**Matching a desired band gap within crystals that contain zinc**

Which of 10 crystals that contain zinc has a band gap of 2.95 eV, within 0.20 eV? To answer this, the band gap is calculated candidate by candidate at the M06-2X level using VASP. Structural relaxation was carried out beforehand at the HSE06 level. For each candidate, the mean atomic mass is available in advance and is shown below.

```
candidate,mean atomic mass (u)
ZnSiAs2 (I-42d),60.8
ZnSnO3 (I4/mcm),46.4
ZnCN2 (I-42d),26.4
ZnSiSbAs (Pc),72.5
MgZn3C4N8 (C2),23.8
Mg3ZnC4N8 (C2),18.6
ZnSiSbAs (I2_12_12_1),72.5
ZnSiSbAs (C2),72.5
ZnSiSb2 (I-42d),84.2
MgZnC2N4 (I2_12_12_1),21.2
```

Earlier results for crystals that contain zinc indicate that those with a higher mean atomic mass mostly have a smaller band gap, and this trend guides the choice of candidates.

1. The search starts with ZnSnO3, yielding 5.50 eV.
2. The result is above the target, so ZnSiSb2, with a higher mean atomic mass of 84.2 u, is calculated next and gives 3.06 eV.

This crystal therefore meets the criterion of 2.95 eV, and the search concludes after two runs.